Among 14 crystals that contain chlorine, we look for a minimum direct gap of 5.9 eV, with a tolerance of 0.2 eV. The minimum direct gap is calculated with r2SCAN+rVV10 in VASP, one crystal after another. All calculations start from structures relaxed with PBE. We already know the mean atomic mass of all candidates. It is listed here.

```
candidate   structure  mean atomic mass (u)
Cs2RbLaCl6      Fm-3m                 70.29
Cs2NaLaCl6      Fm-3m                 64.04
KNa2SbCl6        P4/m                 41.95
LiCuCl2        P4/mmm                 35.35
Li4BrCl3         R-3m                 26.75
SrClF          P4/nmm                 47.36
Ag6TeSCl2          C2                 87.78
Mn2BiCl         P-6m2                 88.58
Mn2AsCl         P-6m2                 55.06
CsRbLi4Cl6       C2/m                 38.24
Cs2LaAgCl6      Fm-3m                 72.53
CdHgPCl          Pmm2                 94.86
NaCaLaCl6        P312                 46.08
LiAg3Cl4         C2/m                 59.04
```

Earlier results for crystals that contain chlorine show that those with a higher mean atomic mass mostly have a smaller minimum direct gap. This guides the choice of candidates.

The search begins with NaCaLaCl6. Its calculated minimum direct gap is 5.0 eV. Since the value is too low, we move to CsRbLi4Cl6, which has a lower mean atomic mass (38.24 u). The result is 5.8 eV. This is the crystal we were after, which ends the search after two runs.